For SiGeSn2O8 (Cmmm), we look for the biaxial strain in the (001) plane giving a volume per atom of 11.117 Å³, accepting results within 0.030 Å³. The calculations use PBE in ABINIT. No intermediate settings are available, as runs are limited to 0, +1.5, +3 and +4.5 %.

A first calculation at 0 % returns 10.677 Å³. Because stretching a crystal usually gives it more volume and the current value is too low, the workflow selects +1.5 % as the next setting. It returns 10.897 Å³.

A linear estimate from the last two results puts the target at roughly +3.0 %, so the next run is at +3 %. It gives 11.127 Å³. The result is close enough to 11.117 Å³, and the search stops here after three runs.